Among 12 crystals of space group Cc, one is sought whose Debye temperature lies within 10.0 K of 302.3 K. Each candidate is calculated in turn with PET-OMat-S in UPET 0.3.1.

Values of volume per atom from earlier calculations are given for all candidates in the table below.

| candidate | volume per atom (Å³) |
|---|---|
| NbGaBi | 22.10 |
| AlInBSb3 | 27.61 |
| Pd3PtSi3Ge | 15.55 |
| AlGaInAs3 | 25.48 |
| Ge2SiN4 | 10.99 |
| Mg2VAlO6 | 11.78 |
| NbAlBi | 22.16 |
| NbInBi | 24.14 |
| GaCuSeS | 20.77 |
| CdAgAsS3 | 23.63 |
| YAlGaN3 | 13.07 |
| InCuTeS | 26.05 |

For crystals of space group Cc, previous results show that the Debye temperature is mostly lower where the volume per atom is larger. The next candidate is chosen with this in mind. AlInBSb3 is calculated first, giving a Debye temperature of 260.9 K. The result falls short of the target. The next candidate therefore has a smaller volume per atom: InCuTeS (26.05 Å³), which gives 223.5 K. Deviation from the rule for InCuTeS: result further from target. The volume per atom is not all that counts. Search continued. Since the value lies below the target, CdAgAsS3 is chosen for its smaller volume per atom of 23.63 Å³. Its result is 199.8 K. For CdAgAsS3 the value moved in the wrong direction. The volume per atom is thus not the only factor, and further candidates are calculated. Since the value lies below the target, NbGaBi is chosen for its smaller volume per atom of 22.10 Å³. Its result is 250.4 K. Estimate (straight line through the last two results): volume per atom about 20.53 Å³. Nearest remaining: GaCuSeS (20.77 Å³). Result: 305.5 K. The value 305.5 K for GaCuSeS satisfies the target of 302.3 K, which ends the search after five runs.